# Biaxial strain in the (0001) plane and the volume per atom of MoN (P6_3mc)

The task is to find the biaxial strain in the (0001) plane that brings the volume per atom of MoN (P6_3mc) to 10.154 Å³. A deviation of up to 0.020 Å³ is accepted. We use PET-OMat-S in UPET. The calculations can be done at -0.75, 0, +0.75 and +1.5 % only.

At 0 %, the first run yields 10.112 Å³.

The current result is too low. Because stretching a crystal usually gives it more volume, the search turned to +1.5 %, which gave 10.321 Å³.

The target lies between the results at 0 % and +1.5 %. The next run is at +0.75 %, between the two. It gives 10.215 Å³.

The search ends without a match. The settings 0 % and +0.75 % are neighbours, and the target of 10.154 Å³ lies between their results. Neither result is within the tolerance. The closest is 0 %, with 10.112 Å³. A straight line between the two results reaches the target at about +0.31 %.

The following table gives every run, in the order of calculation.

| strain (%) | volume per atom (Å³) |
|---|---|
| 0 | 10.112 |
| 1.5 | 10.321 |
| 0.75 | 10.215 |